The goal is an ionisation energy of 6.284 eV, within 0.020 eV, for Al2Ga2AsP3 (Cm), and the setting we vary is the thickness of a film with (010) faces. All runs use HSE06@PBE in GPAW 26.7.0. The crystal structures used here had been relaxed beforehand with PBE. Runs are only possible at the following settings: 3.9, 5.9, 7.8 and 9.8 Å.

Starting from 5.9 Å, the result is 6.063 eV. That is below the target. To see which way the value moves, we also ran at 3.9 Å and obtained 6.280 eV. The result is within the tolerance, which completes the search after two runs.